Calculations with r2SCAN+rVV10 in the unnamed plane-wave code were used to find the pressure at which BN (P6_3/mmc) has a band gap of 4.82 eV, within 0.03 eV. Calculations are available only at -2, 0, 0.9, 2.1, 4.5, 9, 15, 22.5 and 30 GPa.

At 2.1 GPa, the first calculation gave 4.67 eV. The value was too low, but one run cannot show the direction. We therefore ran a second calculation at 4.5 GPa and obtained 4.66 eV. The last run moved away from the target, so we went to the opposite side, at 0 GPa. This gave 4.74 eV. The last two runs define a straight line that meets the target at roughly -4.50 GPa. The nearest setting we could use was -2 GPa, and it gave 4.88 eV. The search ends without a suitable setting. The neighbouring settings -2 GPa and 0 GPa bracket the target of 4.82 eV. Both results lie outside the tolerance. The nearer result is 4.88 eV, obtained at -2 GPa. Linear interpolation places the target at about -1.14 GPa.